I looked for the strain along [001] under uniaxial stress at which the uniaxial stress of Nb3Sb (Pm-3n) comes to 1.6 GPa, within 0.2 GPa, using PET-OMat-S in UPET 0.3.1. The available settings for runs are -1.6, -0.8, +0.8 and +1.6 %, and no others.

The first setting is +0.8 %. The result is 1.2 GPa. The value so far is too low. Since more stretching needs more tensile stress, the next run was +1.6 %, which gave 2.3 GPa. The search ends without a setting inside the tolerance. +0.8 % and +1.6 % are neighbours, and 1.6 GPa falls between their results, yet both miss it. +0.8 % comes closest with 1.2 GPa. Interpolating linearly between the two gives about +1.09 % for 1.6 GPa.